Selecting from crystals that contain aluminium by maximum zone-centre phonon frequency without LO shift

Among 8 crystals that contain aluminium, one with a maximum zone-centre phonon frequency without LO shift of 280.18 cm⁻¹ (tolerance 30.00 cm⁻¹) is sought. Candidates are calculated one after the other with vdW-DF-C09 in SIESTA. Each candidate's mean atomic mass, which is known beforehand, is given below.

\begin{tabular}{lrr}
\hline
candidate & structure & mean atomic mass (u) \\
\hline
AlBSbN & P-6m2 & 43.4 \\
AlBAsN & P-6m2 & 31.7 \\
MgAlAg2 & Heusler & 66.8 \\
AlBPN & P-6m2 & 20.7 \\
Al3S4 & Fd-3m & 29.9 \\
Al2CuAg & P-6m2 & 56.3 \\
Al2CuPt & P-6m2 & 78.1 \\
AlN & P-6m2 & 20.5 \\
\hline
\end{tabular}

Earlier results for crystals that contain aluminium show that those with a higher mean atomic mass mostly have a lower maximum zone-centre phonon frequency without LO shift. This guides the choice of the next candidate.

The search begins with AlBPN. Its calculated maximum zone-centre phonon frequency without LO shift is 1034.09 cm⁻¹. Since the value is too high, the next candidate is MgAlAg2, with a higher mean atomic mass of 66.8 u. Its result is 260.13 cm⁻¹. This is the crystal that was looked for, so the search ends here.